The strain along [0001] under uniaxial stress required for a target volume per atom in CaCO3 (R-3c)

A series of PBEsol calculations with VASP 6.6.1 was used to identify the strain along [0001] under uniaxial stress at which the volume per atom of CaCO3 (R-3c) comes to 12.12 Å³, within 0.01 Å³. Calculations are available only at the following settings: -1.5, 0, +1.5 and +3 %.

The first setting, 0 %, gives a value of 12.20 Å³. Because stretching a crystal usually gives it more volume, a value that is too high indicates on which side the target lies. The next run was therefore made at −1.5 % and yielded 12.11 Å³. This agrees with the target of 12.12 Å³ within the tolerance, and the search ends after two runs. Interpolation between the calculated points places the exact value of 12.12 Å³ near −1.33 %.